The share of In replaced by Al at which the lattice parameter c of GaInAs2 (R3m) equals 7.1291 Å within 0.0100 Å is sought. Calculations are carried out with PBEsol in GPAW 26.7.0. Runs are restricted to the settings 0, 33.3, 66.7 and 100 %.

The initial setting is 66.7 %, for which the calculation gives 7.0455 Å. As the value falls short of the target and the direction of change is not yet known, a further run at 100 % is carried out. It yields 6.9641 Å.

The last two runs are joined by a straight line, which meets the target at roughly 32 %. A run at 33.3 %, the nearest available setting, yields 7.1297 Å. Since 7.1297 Å, obtained at 33.3 %, is within the accepted tolerance, 33.3 % is taken as the result of the search.